The question addressed here is which of 15 crystals that contain mercury reaches a band gap of 0.880 eV, with a tolerance of 0.070 eV. It is answered by calculating the band gap with PBEsol+D3(BJ) in SIESTA 5.4.2, candidate by candidate.

Previous calculations give the following values of the mean nearest-neighbour distance for the candidates.

| candidate | mean nearest-neighbour distance (Å) |
|---|---|
| Mg3BeHg3S7 (R3m) | 2.38 |
| Mg2HgTe2Se (I-4m2) | 2.69 |
| HgF2 (fluorite) | 2.36 |
| HgAl2Se4 (I-4) | 2.43 |
| Zn2HgTe2Se (P3m1) | 2.57 |
| ZnHgF4 (Cmmm) | 2.06 |
| MgHgS2 (P-4m2) | 2.46 |
| Hg2SeS (P3m1) | 2.56 |
| HgS (zinc blende) | 2.54 |
| MgHgS2 (R3m) | 2.47 |
| Zn3HgSe2S2 (Pmm2) | 2.38 |
| GaHgSbS (R3m) | 2.45 |
| GaAgHg2Te4 (I-42m) | 2.68 |
| HgSe (zinc blende) | 2.66 |
| Cd3HgSe2S2 (Pmm2) | 2.54 |

The search is guided by earlier results for crystals that contain mercury: in these, a larger mean nearest-neighbour distance is mostly accompanied by a smaller band gap.

ZnHgF4 is taken as the starting candidate, and its band gap is found to be 1.666 eV.

That is too high, so the next candidate has a larger mean nearest-neighbour distance: HgF2, at 2.36 Å. It gives 1.149 eV.

Too high, so GaHgSbS is tried next, with a larger mean nearest-neighbour distance of 2.45 Å. Its result is 0.000 eV.

Too low. The search turns to Zn3HgSe2S2, whose mean nearest-neighbour distance of 2.38 Å is smaller, and finds 0.861 eV.

This crystal therefore meets the target of 0.880 eV within the tolerance and is the one sought.